### Adjusting biaxial strain in the (111) plane to reach a set density for LuH2 (fluorite)

For LuH2 (fluorite), the biaxial strain in the (111) plane giving a density of 9.19 g/cm³ within 0.01 g/cm³ is sought by calculation (PBE, CP2K 2026.2). Settings that can be run are limited to -1, -0.5, 0, +0.5 and +1 %.

Initial setting 0 %. Result: 9.33 g/cm³.
So far the value is too high. The next run uses +1 %, chosen because stretching a crystal usually lowers its density. It gives 9.19 g/cm³.
The target was 9.19 g/cm³, and this result is within tolerance. Done.